# Tuning the minimum direct gap of HfSiSn2O8 (Cmmm) by biaxial strain in the (001) plane

I want to find the biaxial strain in the (001) plane at which HfSiSn2O8 (Cmmm) has a minimum direct gap of 3.889 eV, within 0.030 eV. For this, I run HSE06@PBE calculations in GPAW 26.7.0. For the structures, I used those obtained earlier by relaxation with PBEsol. My calculations are restricted to the settings -1.5, 0, +1.5 and +3 %, so I cannot evaluate any value in between.

I begin with a run at 0 % and obtain 4.072 eV. Too high so far. Since a single point does not tell me the direction, I run at +1.5 % as well and obtain 3.882 eV. This is close enough to 3.889 eV, so no further run is needed. Interpolated between the runs, the value of exactly 3.889 eV lies at about +1.44 %.